Finding the biaxial strain in the (001) plane that gives LaPd3 (Cu3Au type) a chosen Fermi velocity

The aim is a Fermi velocity of 7.179 ×10⁵ m/s for LaPd3 (Cu3Au type), within 0.020 ×10⁵ m/s, and the setting to vary is the biaxial strain in the (001) plane. Each run is an LDA (VWN) calculation in FLEUR. The geometries used here come from an earlier relaxation with PBEsol, which is a different method. For this question I work with the settings -3, -2, -1 and 0 % only, because those are the ones at which a run can be done.

The first run, at -1 %, gives 7.483 ×10⁵ m/s. So far the result is too high, but one point alone does not show the direction. At -3 % I obtain 7.184 ×10⁵ m/s. That meets the target 7.179 ×10⁵ m/s within the tolerance, and I stop.